Our task is to find a crystal. It should have a formation energy of −0.467 eV/atom, within 0.060 eV/atom. The candidates are 11 crystals of space group Pmn2_1, and we calculate them one by one with PBEsol in ABINIT.

We already know the mean atomic mass of each candidate. They are shown in the table below.

\begin{tabular}{lr}
\hline
candidate & mean atomic mass (u) \\
\hline
Zr2AlP & 60.1 \\
Li3SbO4 & 25.8 \\
SnSiO4 & 35.1 \\
AlBN2 & 16.5 \\
Li3BiO4 & 36.7 \\
Li3AsO4 & 20.0 \\
GaAlN2 & 31.2 \\
Cd2TeSe & 107.8 \\
CdSO4 & 34.7 \\
Li3PO4 & 14.5 \\
Zn2TeSe & 84.3 \\
\hline
\end{tabular}

For crystals of space group Pmn2_1, a higher mean atomic mass mostly goes with a higher formation energy. Earlier results show this. It helps us pick the next candidate.

The first candidate is Li3PO4. Its formation energy comes out as −2.470 eV/atom. This result is too low. So we pick a crystal with a higher mean atomic mass. We choose Cd2TeSe, whose mean atomic mass is 107.8 u. It gives −0.457 eV/atom. So this crystal matches the target of −0.467 eV/atom. We can stop the search now.